## Adjusting share of Sb replaced by Bi to reach a chosen density in Ge2Sb2Te5 (Cm)

Using UPET with PET-OMat-S, the search determines the share of Sb replaced by Bi at which the density of Ge2Sb2Te5 (Cm) equals 6.01 g/cm³, within a tolerance of 0.03 g/cm³. No runs can be made between the listed settings, which are 0, 25, 50, 75 and 100 %.

The initial run is made at 75 % and returns 6.33 g/cm³. The value lies above the target. Since one run alone does not reveal the direction, a second run is made at 100 %, which gives 6.49 g/cm³. From the last two points, a linear estimate places the target at roughly 25 %. The run at 25 %, the closest setting on offer, returns 6.02 g/cm³. With this, the target of 6.01 g/cm³ is met within the tolerance, and no further runs are needed.